Which of the crystals of space group P-3m1 has the required effective hole mass

Target: an effective hole mass of 0.98 mₑ, within 0.06 mₑ, among 14 crystals of space group P-3m1. Candidates were calculated one by one with PBE in VASP 6.6.1. The band gap of each candidate is already known from earlier calculations:

```
candidate   band gap (eV)
TlAu3O2             0.718
Y3C2I               0.340
CaZn2N2             0.633
CaZn2As2            0.373
Ba3Nb2PbO9          2.356
NaLiNb2O4           1.530
Ca2PbF6             4.825
Sc2GaInS6           0.404
HfTiO4              3.450
Ca2PbCl6            3.988
BaSrMg4Sb4          0.868
HfSnO4              2.140
HfSiO4              3.917
CaZn2P2             0.871
```

Earlier results for crystals of space group P-3m1 suggest that the effective hole mass is mostly larger where the band gap is larger, and the search uses this as a guide. The search starts with CaZn2P2, giving 0.22 mₑ. Since the value falls short, we chose NaLiNb2O4, with a larger band gap of 1.530 eV, and obtained 0.68 mₑ. A straight line through the last two results puts the target at a band gap of about 1.960 eV. Of those left, HfSnO4 comes nearest (2.140 eV), and it gives 1.72 mₑ. The closest result was 0.68 mₑ, obtained for NaLiNb2O4. That is not close enough, as the results and the guiding rule indicate a band gap between 1.530 eV and 2.140 eV, and no candidate left untried lies in that range. The search therefore closes without a result.